**Matching a prescribed minimum direct gap within films that contain tantalum**

Which of 11 films that contain tantalum has a minimum direct gap of 2.959 eV, to within 0.100 eV? The minimum direct gap is obtained candidate by candidate from r2SCAN calculations in VASP 6.6.1. Values of mean nearest-neighbour distance for the candidates, obtained in earlier calculations, are collected in the table below.

| candidate | crystal structure | film | mean nearest-neighbour distance (Å) |
|---|---|---|---|
| NaTaN2(11-20) | R-3m | 6.2 Å | 2.074 |
| Sc2TaNbO8(001) | Immm | 10.3 Å | 1.975 |
| Ta2ZnO6(001) | P4_2/mnm | 18.3 Å | 1.932 |
| TaInO4(001) | P2/c | 5.2 Å | 1.910 |
| TaAsO(010) | P2_1/c | 5.6 Å | 2.106 |
| TaAs(100) | I4_1md | 3.5 Å | 2.520 |
| ScTaO4(100) | I-4m2 | 5.9 Å | 1.935 |
| LiTaO2(11-20) | P6_3/mmc | 7.2 Å | 1.979 |
| TaNO(001) | P2_1/c | 10.3 Å | 1.967 |
| Mg2TaN3(010) | C2/m | 13.9 Å | 2.075 |
| Ba2TaBiO6(010) | C2/m | 12.2 Å | 2.128 |

The choice of candidates rests on a trend seen in earlier results for films that contain tantalum, where a larger mean nearest-neighbour distance mostly comes with a smaller minimum direct gap.

The first candidate is Mg2TaN3(010), with a minimum direct gap of 0.514 eV. The value lies below the target. The search therefore moves to TaInO4(001), with a smaller mean nearest-neighbour distance of 1.910 Å, and obtains 3.340 eV. Joining the two latest results by a straight line gives a mean nearest-neighbour distance of roughly 1.932 Å for the target. Among those left, Ta2ZnO6(001) (1.932 Å) is nearest, and its result is 2.953 eV. This crystal is therefore the one sought, and the search ends.